We look for a maximum zone-centre phonon frequency without LO shift of 750.7 cm⁻¹, within 20.0 cm⁻¹, among 15 crystals that contain zirconium. The maximum zone-centre phonon frequency without LO shift is calculated with PBEsol in VASP, one candidate at a time. Here is the mean nearest-neighbour distance of each candidate, as found in earlier calculations.

```
candidate,structure,mean nearest-neighbour distance (Å)
Mg2ZrSnO6,I4/m,2.080
ZrNi,Cmcm,2.618
Ba2ZrTiO6,Amm2,2.126
ZrO,rock salt,2.271
ZrIn,CsCl type,3.035
Zr3Tl,Pm-3n,2.875
KZrPBr2,P-6m2,2.727
ZrTi3O8,C222,1.939
ZrHf2C2N,P3m1,2.278
ZrHfSe2O2,Pmm2,2.219
SrZrSO2,P4/mmm,2.337
ZrTiSi,P4/nmm,2.689
SrZrSeO2,P4/mmm,2.376
ZrO2,P4_2/nmc,2.077
Zr3NbN4,Cmmm,2.248
```

Earlier results for crystals that contain zirconium link the two properties the opposite way: a larger mean nearest-neighbour distance mostly comes with a lower maximum zone-centre phonon frequency without LO shift. This holds for crystals that contain zirconium, and we use it to guide the choice. We begin with Mg2ZrSnO6 and get 881.2 cm⁻¹. The result is too high. We move to a larger mean nearest-neighbour distance and take ZrO (2.271 Å). It gives 399.9 cm⁻¹. The linear estimate from the last two results is a mean nearest-neighbour distance of about 2.132 Å. Ba2ZrTiO6, at 2.126 Å, is the nearest one left. Its result is 702.4 cm⁻¹. After three runs, the search stops here without a match. The results so far, read together with the rule that guided the search, put the wanted mean nearest-neighbour distance between 2.080 Å and 2.126 Å. None of the untried candidates falls in that range. The closest result was for Ba2ZrTiO6, at 702.4 cm⁻¹.